## Mean nearest-neighbour distance of BN (zinc blende) as a function of share of B replaced by Al

LDA calculations in CP2K 2026.2 locate the share of B replaced by Al that gives BN (zinc blende) a mean nearest-neighbour distance of 1.6891 Å, within 0.0200 Å. The setup permits calculations at 0, 25, 50, 75 and 100 % and at no other settings.

A first calculation at 0 % returns 1.5516 Å. The first run takes the outermost setting and undershoots the target. With settings available on one side only, 25 % comes next and produces 1.6235 Å. From the last two runs, a linear estimate gives about 48 %. The closest setting is 50 %, and it gives 1.6783 Å. This is close enough to 1.6891 Å to meet the tolerance, so no further runs follow.